# Finding the shear strain between [1-100] and [0001] that gives Pb2SeS (R-3m) a chosen band gap

We want the band gap of Pb2SeS (R-3m) to come to 0.45 eV, within 0.01 eV, and ask which shear strain between [1-100] and [0001] achieves this. The answer comes from MS2 calculations in GPAW 26.7.0. Before these calculations, the structures were relaxed with a different method, PBE. The choice is restricted to 0, +1.5, +3 and +4.5 %, since these are the only settings at which a run can be made.

Starting at 0 %, we find 0.49 eV.

Starting at an end of the range gave a value that was too high. That leaves a single direction to search in, and the next choice is +3 %. It yields 0.39 eV.

A linear estimate from the last two runs puts the target near +1.2 %. The nearest setting we can use is +1.5 %, and it gives 0.45 eV.

This is within the tolerance, and the search ends here after three runs.